### The pressure at which BaPbH6 (R-3m) reaches a target density

This section looks at the density of BaPbH6 (R-3m). We look for the pressure where it equals 6.936 g/cm³, within 0.090 g/cm³. All runs use PBEsol in Quantum ESPRESSO 7.5. Only the following settings are possible for the runs: 0, 4, 8, 12 and 16 GPa.

The first result, at 0 GPa, is 5.574 g/cm³.
The result was too low, so the setting had to change. From physics, pressure raises the density. This points to 8 GPa, which gave 6.578 g/cm³.
A linear estimate from the last two runs gives about 10.9 GPa. The closest setting we have is 12 GPa. The run there gives 6.950 g/cm³.
So the target of 6.936 g/cm³ is met within the tolerance. It took three runs.